At which share of P replaced by As does Cs2SiP2 (Ibam) reach a lattice parameter a of 7.63 Å, within 0.01 Å? This is determined by calculations with MACE-MPA-0 in MACE. No runs are provided outside the set 0, 25, 50, 75 and 100 %.

Run 1: 0 %, result 7.49 Å. 50 % is run second. The first run used an extreme setting and gave too low a value, which leaves only settings on one side. The value for 50 % is 7.59 Å.

A straight line through the last two runs reaches the target at about 70 %. The nearest available setting is 75 %, which gives 7.63 Å. This value meets the target within the tolerance, and the search is finished after three runs.